Among 14 crystals of four elements, which one has a Debye temperature of 731.5 K to within 20.0 K? We calculate the Debye temperature with PET-OMat-S in UPET, taking one candidate at a time.

For every candidate we already know the mean atomic mass, as given in the following table.

```
candidate,structure,mean atomic mass (u)
Al3AsPN,Imm2,33.47
TiWSnTe6,Cm,124.00
La2TiGaO6,P4/mmm,49.14
ZrAl2W3C2,P3m1,90.09
Al3BP2N2,Pm,22.71
Li2AlGaTe4,Pc,77.62
CoNi2PdSi8,Cm,42.28
WMoPb2O8,I-4,68.52
PtIrRuMo3,Amm2,129.37
TiVMnCo,P4mm,53.17
MgBe3HgS5,R3m,41.22
GaBPN,P3m1,31.38
Y2Ga9InN12,P1,45.34
BaCaMg4Bi4,P2/m,111.05
```

We know from earlier results that, within crystals of four elements, a higher mean atomic mass usually comes with a lower Debye temperature, and we let this guide the choice.

Our first calculation is for Li2AlGaTe4, and the result is 191.0 K.

Since the value is too low, we choose GaBPN, which has a lower mean atomic mass of 31.38 u. The calculation yields 733.4 K.

This crystal therefore meets the target of 731.5 K within the tolerance, and the search ends after two runs.